# Search among crystals that contain platinum for a specified Fermi velocity

Using VASP with AM05, the Fermi velocity is calculated for candidates from 12 crystals that contain platinum, one at a time, until one reaches 3.703 ×10⁵ m/s within 0.300 ×10⁵ m/s.

Earlier calculations give the following values of volume per atom for the candidates.

```
candidate     structure  volume per atom (Å³)
PtReSb     half-Heusler                 19.28
MnPt3        Cu3Au type                 14.41
TaAlPt2          P4/mmm                 14.98
TiPtSi2            Pmmm                 13.81
NiPt               R-3m                 12.92
TiAlCuPt          F-43m                 14.07
PtMo               Pmma                 14.76
PtAs          NiAs type                 17.47
PtBi          NiAs type                 22.57
PtSi           wurtzite                 18.85
PtSi        zinc blende                 19.36
AuPt               R-3m                 15.81
```

Previous results show a tendency, within crystals that contain platinum, for a larger volume per atom to go with a higher Fermi velocity. This informs the order in which candidates are examined.

First to be calculated is PtBi, with a Fermi velocity of 8.963 ×10⁵ m/s. With the value above the target, a candidate with a smaller volume per atom is needed, and PtAs (17.47 Å³) gives 6.842 ×10⁵ m/s. Since the result is above the target, TiAlCuPt is chosen next for its smaller volume per atom of 14.07 Å³. Its result is 2.562 ×10⁵ m/s. Drawing a straight line through the two latest results gives a volume per atom of about 14.98 Å³. TaAlPt2, with 14.98 Å³, is the nearest of those remaining and gives 4.566 ×10⁵ m/s. A straight line through the two most recent results gives an estimated volume per atom of 14.59 Å³ for the target. PtMo, whose volume per atom of 14.76 Å³ is the nearest available, gives 3.735 ×10⁵ m/s. The result is within tolerance of the target, which identifies this as the crystal sought.